## HfS2 (CdI2 type): finding the strain along [1-100] under uniaxial stress that gives the wanted maximum zone-centre phonon frequency without LO shift

The task: find the strain along [1-100] under uniaxial stress at which HfS2 (CdI2 type) has a maximum zone-centre phonon frequency without LO shift of 328.64 cm⁻¹, within 0.50 cm⁻¹. We use PBE+D3(BJ) in VASP 6.6.1 for each run. Only a fixed set of settings can be run: -2, -1, 0, +1 and +2 %.

Our first setting is 0 %. It gives 333.29 cm⁻¹.
That is too high. One run does not tell us which way to go, so we try a second setting, +1 %. It gives 331.01 cm⁻¹.
From the last two runs, a linear estimate puts the target at about +2.0 %. We take +2 %, the closest available. It gives 328.73 cm⁻¹.
The search ends here, after three runs, since this result meets the target within the tolerance.

For reference, the table collects every run described so far. They appear in the order they were made.

```
strain (%)  max. phonon at Γ, no LO shift (cm⁻¹)
0                                         333.29
1                                         331.01
2                                         328.73
```